# Lattice parameter a of Al2In4As3N3 (P3m1) as a function of pressure

This experiment determines, with PET-MAD-S 1.6 in UPET 0.3.1, the pressure at which Al2In4As3N3 (P3m1) has a lattice parameter a within 0.0050 Å of 3.6939 Å. No setting other than 0, 1.5, 3 and 6 GPa can be used in the runs.

Run 1, at 1.5 GPa, gives 3.7610 Å. The current result is too high. It is known that pressure usually shortens the lattice parameters, so the search moves to 3 GPa, where the value is 3.7374 Å. On a linear estimate the target lies at about 5.8 GPa. Of the settings available, 6 GPa is nearest. It gives 3.6938 Å. The value is within the tolerance, which ends the search after three runs.

Each of the runs described is set out in the table that follows, in the order performed.

```
pressure (GPa)   a (Å)
1.5             3.7610
3               3.7374
6               3.6938
```